The question addressed here is which of 9 crystals of space group I-42m reaches a minimum direct gap of 3.8 eV, allowing a deviation of 0.1 eV. Candidates were calculated singly with AM05 in VASP 6.6.1.

The mean nearest-neighbour distance of each candidate is known from earlier calculations and is listed in the table below.

| candidate | mean nearest-neighbour distance (Å) |
|---|---|
| Zn2GaCuS4 | 2.295 |
| ZnCu2SiTe4 | 2.555 |
| LuScAl2O6 | 1.923 |
| LuYAl2O6 | 1.949 |
| Zn2AlCuS4 | 2.286 |
| Zn2GaCuTe4 | 2.588 |
| Mg2AlCuSe4 | 2.453 |
| Zn2InCuS4 | 2.321 |
| LaLuAl2O6 | 1.983 |

The selection is guided by earlier results for crystals of space group I-42m: in these, a larger mean nearest-neighbour distance mostly goes with a smaller minimum direct gap.

The first candidate is Zn2GaCuTe4, whose minimum direct gap comes out as 0.7 eV. As the result falls short of the target, the search moves to a smaller mean nearest-neighbour distance. The next candidate, LaLuAl2O6 (1.983 Å), yields 3.9 eV. The result falls within the tolerance, so this crystal is the one that was looked for, and the search ends after two runs.